Biaxial strain in the (0001) plane required for a given density in Ta6NbC7 (R-3m)

The aim is the biaxial strain in the (0001) plane giving Ta6NbC7 (R-3m) a density of 13.59 g/cm³, within 0.02 g/cm³, found by PET-MAD-S 1.6 calculations in UPET 0.3.1. The runs are restricted to -1, 0, +1 and +2 %.

Initially, at 0 %, the value is 13.45 g/cm³.
With the current value too low, the search moves to -1 %, because stretching a crystal usually lowers its density. This setting gives 13.58 g/cm³.
As this lies within the tolerance, no further runs are needed. The search took two runs.